# On the strain along [001] under uniaxial stress at which AlGaInAs3 (Pmm2) attains a set band gap

The search concerns AlGaInAs3 (Pmm2): which strain along [001] under uniaxial stress gives a band gap of 0.585 eV, within 0.006 eV? It is carried out with PBEsol in SIESTA. No settings other than -0.75, 0, +0.75 and +1.5 % are available for runs.

At 0 %, the first result is 0.573 eV.

The result falls short of the target. To learn the direction, a second run is made at +0.75 %. It gives 0.540 eV.

The last step went the wrong way. On the other side, −0.75 % gives 0.603 eV.

No available setting satisfies the tolerance. −0.75 % and 0 % are neighbours whose results enclose 0.585 eV, but neither is close enough. 0 % is the closest, with 0.573 eV. Linear interpolation between them gives about −0.30 %.